Target: a mean nearest-neighbour distance of 2.273 Å for Zr5Hf2N7 (C2/m), within 0.003 Å, to be reached by adjusting the biaxial strain in the (010) plane. Runs use PET-OMat-S in UPET 0.3.1. The settings open to us are limited to -2.4, -1.2, 0, +1.2 and +2.4 %.

Starting at −2.4 %: 2.222 Å. Next run: −1.2 %, chosen because the value is too low and stretching a crystal usually moves its atoms apart. It gives 2.245 Å. Drawing a straight line through the last two results puts the target near +0.3 %. Next run at 0 %, the nearest available, gives 2.264 Å. The last change moved toward the target without reaching it, so +1.2 % is next and gives 2.273 Å. That meets the target of 2.273 Å: +1.2 % gives 2.273 Å.